Calculations with PBE+D3(BJ) in VASP determine which biaxial strain in the (001) plane brings the maximum zone-centre phonon frequency without LO shift of Zr2BrN2Cl (Pmm2) to 626.7 cm⁻¹, within 3.0 cm⁻¹. Only the settings -0.8, 0, +0.8 and +1.6 % are accessible to the calculations.

Run 1 is made at 0 %. Result: 645.2 cm⁻¹.

This is above the target. One run does not show which direction lowers the value, so a second run is made at -0.8 %. It gives 663.5 cm⁻¹.

By a linear estimate through the last two points, the target lies at about +0.81 %. The next run uses +0.8 % and yields 626.8 cm⁻¹.

Result 626.8 cm⁻¹ at +0.8 % satisfies the target. The search ends after three runs.

The following table records each run in the sequence in which it was performed.

| strain (%) | max. phonon at Γ, no LO shift (cm⁻¹) |
|---|---|
| 0 | 645.2 |
| -0.8 | 663.5 |
| 0.8 | 626.8 |